The question is which of the 11 crystals of two elements reaches a density of 7.0 g/cm³ within 0.3 g/cm³. Each candidate gets its own calculation with WC in SIESTA 5.4.2.

The mean atomic mass of each candidate is listed below. These values are already known.

```
candidate  structure  mean atomic mass (u)
AgPd3         I4/mmm                   107
AlCo       CsCl type                    43
RbO        rock salt                    51
NiCu       CsCl type                    61
TaB        rock salt                    96
CoGe2         I4/mmm                    68
LuS        rock salt                   104
KH         rock salt                    20
Co7Si4         P-6m2                    48
FePb           P2_13                   132
MgSe       rock salt                    52
```

Among crystals of two elements, those with a higher mean atomic mass mostly have a higher density. Earlier results show this. The search uses it.

The first candidate is NiCu. Its density comes out at 9.3 g/cm³. The result is above the target, so a crystal with a lower mean atomic mass comes next. This is AlCo, with 43 u. Its result is 6.3 g/cm³. By a straight line through the last two results, the target lies near a mean atomic mass of 47 u. Co7Si4 comes closest among the rest (48 u) and gives 7.2 g/cm³. This is the crystal sought. The search took three runs.